The aim was to find which of 11 crystals of four elements had a density of 3.77 g/cm³, within 0.20 g/cm³. The density was calculated for one candidate at a time with PBE in GPAW. Each candidate's mean atomic mass was available in advance and is tabulated here.

```
candidate	structure	mean atomic mass (u)
NiCu2AuSn4	P3m1	107
CdHg2Te2Se	P3m1	141
Ba2MnSnO6	P-3m1	54
HfSiGeO6	P2	42
Li2NiAg4Pt	R-3m	87
Na2LiCo3O6	C2/m	27
FeCoW4B4	C2/m	89
Li4ZnCd3As4	P-43m	61
BaZrAg2Te4	Cmm2	119
Ba2ZrPbO6	P4/mmm	67
ZnHgTeS	P3m1	106
```

The choice of candidates followed a trend seen in earlier results for crystals of four elements: where the mean atomic mass was higher, the density was mostly higher as well.

1. The search began with NiCu2AuSn4, which gave 9.01 g/cm³.
2. Above target, so the search moved to a lower mean atomic mass: HfSiGeO6 (42 u) gave 3.71 g/cm³.

This crystal met the target, so the search stopped here.